**Searching among single layers for a given ionisation energy**

Among 11 single layers, we look for one whose ionisation energy comes to 6.37 eV, allowing 0.10 eV. The ionisation energy is obtained with HSE06@PBE in GPAW 26.7.0, candidate by candidate. Relaxation of the crystal structures had been carried out with r2SCAN+rVV10 before the present calculations. As a starting point, the band gap of each candidate is taken from earlier calculations and shown in the table.

| candidate | band gap (eV) |
|---|---|
| SnPHO3 | 5.108 |
| TlI | 3.380 |
| W2Te3S | 1.498 |
| PbBr2 | 3.607 |
| Ge2Sb2S5 | 0.968 |
| GeO | 3.331 |
| MgSnP2S6 | 2.596 |
| GeSnSeS | 1.393 |
| WS2 | 2.351 |
| B2O3 | 7.586 |
| GeSnS3 | 2.691 |

For single layers, earlier results link a larger band gap to a higher ionisation energy in most cases. The choice of the next candidate follows this rule. The search starts with SnPHO3. Its ionisation energy is 6.84 eV. This is too high, so a crystal with a smaller band gap comes next: PbBr2, with 3.607 eV. It gives 7.56 eV. Here the rule of thumb fails, as the value for PbBr2 has moved away from the target. Other factors besides the band gap must play a part, and further candidates are needed. Being too high, the value points to a smaller band gap. Accordingly, W2Te3S (1.498 eV) is calculated next, giving 4.84 eV. A linear estimate from the two latest results places the target near a band gap of 2.684 eV. Among the remaining candidates, GeSnS3 (2.691 eV) is closest, and its result is 6.09 eV. The result lies below the target. The next candidate therefore has a larger band gap, namely GeO at 3.331 eV, and gives 6.35 eV. Since this falls within the tolerance, the search is complete and this crystal is the answer.